A target volume per atom for ZrHfTa3NbC6 (Cm) and the strain along [001] under uniaxial stress that yields it

At which strain along [001] under uniaxial stress does the volume per atom of ZrHfTa3NbC6 (Cm) reach 11.79 Å³, within 0.01 Å³? We answer this with calculations using r2SCAN in VASP 6.6.1. The calculations can be done only at 0, +0.75, +1.5 and +2.25 %.

The first setting tried is 0 %. It yields 11.64 Å³. So far the result is too low. Since stretching a crystal usually gives it more volume, we move to +1.5 %. The result is 11.74 Å³. By a straight line through the last two points, the target lies at about +2.25 %. We run at +2.25 %, the nearest setting. This gives 11.79 Å³. The tolerance is met. The search took three runs in total.